We ask at which share of Si replaced by Sn the mean nearest-neighbour distance of Si2GeN4 (I-42d) reaches 1.861 Å, within 0.009 Å, and answer this with SevenNet-l3i5 calculations in SevenNet 0.13.0. Calculations are available only at the following settings: 0, 25, 50, 75 and 100 %.

A first calculation at 25 % gives a value of 1.783 Å. This is too low, and a single run does not show which way to go, so a second run is made at 50 %. It gives 1.817 Å. The last two runs, joined by a straight line, point to roughly 82 %. At 75 %, the closest setting available, the value is 1.861 Å. That result is close enough to the target, so no further runs are needed. In total the search took three runs.